The goal is a mean nearest-neighbour distance of 2.335 Å for GeSn2C (P-4m2), give or take 0.003 Å. The question is what pressure gets there. We use PBEsol calculations in SIESTA 5.4.2 to find out. Runs were possible at a fixed set of settings only. These were 0, 2, 4 and 6 GPa.

A first calculation at 0 GPa gives 2.373 Å.
The current value is too high. Here the physics helps, since pressure usually brings the atoms closer together. The next setting is therefore 2 GPa. It gives 2.353 Å.
Fitting a straight line to the last two runs gives about 3.8 GPa. So the next run is at 4 GPa. It gives 2.334 Å.
That meets the target of 2.335 Å, so the search is over.